On the strain along [100] under uniaxial stress required for a given transverse strain in ZrHf3O8 (Amm2)

At which strain along [100] under uniaxial stress does the transverse strain of ZrHf3O8 (Amm2) reach -0.49 %, within 0.05 %? This was determined by PET-OMat-S calculations in UPET. Only the following settings can be computed: -1.6, -0.8, +0.8 and +1.6 %.

The value obtained at +0.8 %, the starting point, is -0.26 %. So far the value is too high. It is known that a crystal that is stretched in one direction usually shrinks across it. The search therefore continues with +1.6 %, and the result is -0.51 %. The tolerance is satisfied with this run, which concludes the search after two runs.